### Screening crystals of space group P6_3/mmc by elastic constant C11: a guide for beginners

The task is to pick out, from 11 crystals of space group P6_3/mmc, one that has an elastic constant C11 of 454.5 GPa within 10.0 GPa. We calculate the elastic constant C11 for a single candidate at a time with PET-MAD-S 1.6, run in UPET 0.3.1.

The mean nearest-neighbour distance of each candidate is already known from earlier calculations, and the table below lists it.

| candidate | mean nearest-neighbour distance (Å) |
|---|---|
| MgReN2 | 2.121 |
| LiCdCu2 | 2.519 |
| Li2MgCd | 2.740 |
| Ti3AlSi2 | 2.541 |
| Zr2RuSi | 2.713 |
| Ga2Mo | 2.499 |
| AlW3C2 | 2.231 |
| MgCuSb | 2.715 |
| Li9Ge4 | 2.580 |
| Zr4SiC3 | 2.374 |
| Hf4AlN3 | 2.331 |

We can let earlier results guide the search. Among crystals of space group P6_3/mmc, those with a larger mean nearest-neighbour distance have mostly shown a lower elastic constant C11.

1. A first calculation for LiCdCu2 gives 82.4 GPa.
2. That falls short of the target, so we move to a smaller mean nearest-neighbour distance and calculate MgReN2 (2.121 Å). The result is 456.0 GPa.

So this is the crystal we were looking for, with a result close enough to 454.5 GPa. The search took two runs.